Consider Sn4PbTe5 (I4/mmm). Calculations with PET-MAD-S 1.6 in UPET 0.3.1 are used to find the biaxial strain in the (100) plane at which its mean nearest-neighbour distance equals 3.2250 Å, to within 0.0020 Å. Only the settings 0, +1, +2 and +3 % are open to calculation, so the search proceeds over this list alone.

A first calculation at 0 % yields 3.1897 Å.

At this stage the value is too low. It is known that stretching a crystal usually moves its atoms apart, and so the setting +2 % should bring the value closer to the target. The run gives 3.2209 Å.

Since the last step helped but fell short, we go on to +3 %, which gives 3.2264 Å.

This is within the tolerance of the target, so the search ends here.

An interpolation between the runs places the exact value of 3.2250 Å at about +2.75 %.